The question is at which pressure the mean nearest-neighbour distance of TiAlMoC (P-3m1) reaches 2.268 Å, within 0.001 Å. I answered it with calculations using r2SCAN in the unnamed plane-wave code. Runs were only possible at 0, 2, 4 and 6 GPa, so the answer is limited to those points.

A first run at 6 GPa yields 2.253 Å. Given that pressure usually brings the atoms closer together and that the result is too low, 2 GPa is next. That run returned 2.265 Å. Still short of the target after a step the right way, so the run goes on to 0 GPa. It gives 2.272 Å. No setting hits the target. The target of 2.268 Å lies between the results for 0 GPa and 2 GPa, two neighbouring settings, but neither is within tolerance. The closest is 2 GPa at 2.265 Å, and a straight line between the two results reaches the target at about 1.1 GPa.